At which biaxial strain in the (100) plane does TaNb3C4 (Pmm2) reach a density of 8.944 g/cm³, within 0.020 g/cm³? This is determined by calculations with PET-MAD-S 1.6 in UPET 0.3.1. No runs are provided outside the set 0, +1.2, +2.4 and +3.6 %.

At 0 %, the first calculation yields 9.091 g/cm³. +1.2 % is chosen next. The value so far is too high, and stretching a crystal usually lowers its density. The run with +1.2 % gives 8.942 g/cm³. The result matches 8.944 g/cm³ within the tolerance. The search ends after two runs.